For AlGa3In4N8 (Pm), we look for the share of In replaced by Y at which the band gap comes to 0.82 eV, allowing a deviation of 0.03 eV. Each run uses LDA in CP2K 2026.2. Calculations are available only at the following settings: 0, 25, 50 and 75 %.

To start, we try 0 %, which gives 0.57 eV. Since the opening run sat at an end of the available settings and fell short of the target, the search can move in one direction only. The next candidate is 25 %, which yields 0.80 eV. We have reached the target of 0.82 eV within the tolerance, so we stop.